Among 10 crystals that contain arsenic, which one has a band gap of 1.357 eV (within 0.050 eV)? We compute candidates singly with PBE+D2 in Quantum ESPRESSO 7.5.

From earlier calculations we already know the formation energy of every candidate. The table collects these values.

| candidate | structure | formation energy (eV/atom) |
|---|---|---|
| Al3SbAs2 | P3m1 | -0.312 |
| Al3As2P | P3m1 | -0.508 |
| LiAsSe2 | P4/mmm | -0.556 |
| GaIn2Sb2As | Imm2 | 0.062 |
| GaIn2AsP2 | Imm2 | -0.137 |
| Ni2SbAs | P-6m2 | -0.219 |
| As2O3 | Fdd2 | -1.127 |
| Al3As2N | P3m1 | -0.440 |
| Si3As4 | P6_3/m | 0.250 |
| KSr2AsI2 | P-6m2 | -1.589 |

For crystals that contain arsenic, earlier results link a higher formation energy mostly to a smaller band gap. We pick candidates with this in mind.

First we compute Al3SbAs2 and find a band gap of 0.728 eV. The result falls short of the target. Next comes Al3As2P, whose formation energy is lower at -0.508 eV/atom, and it yields 1.328 eV. With this the target 1.357 eV is reached, and this crystal is our answer. The search uses two runs.